At which strain along [001] under uniaxial stress does the volume per atom of SiGe (Pm) reach 21.58 Å³ within 0.02 Å³? Determined by calculations with MACE-MPA-0 in MACE. Runs are possible only at -3, -2, -1 and 0 %.

At 0 %: 21.70 Å³. It is known that stretching a crystal usually gives it more volume. With the value too high, this favours -1 %, which gives 21.59 Å³. That matches 21.58 Å³ within tolerance, and the search stops here, after two runs.